We looked for the biaxial strain in the (0001) plane at which MoSeS (P-3m1) has a density of 5.889 g/cm³, to within 0.020 g/cm³, using r2SCAN+D3(BJ) in VASP. Calculations could be set up at -1.6, -0.8, 0, +0.8 and +1.6 % and at no other settings.

The first run, at 0 %, gave 5.994 g/cm³. Because stretching a crystal usually lowers its density and the last result was too high, the next setting followed directly: +0.8 %. Its run gave 5.918 g/cm³.

This moved toward the target without reaching it, so we continued to +1.6 %. The result was 5.843 g/cm³. No setting met the target. +0.8 % and +1.6 % are neighbours among the available settings and their results bracket 5.889 g/cm³, but neither was within the tolerance. The closest was +0.8 %, with 5.918 g/cm³. A straight line between the two results reaches the target at about +1.11 %.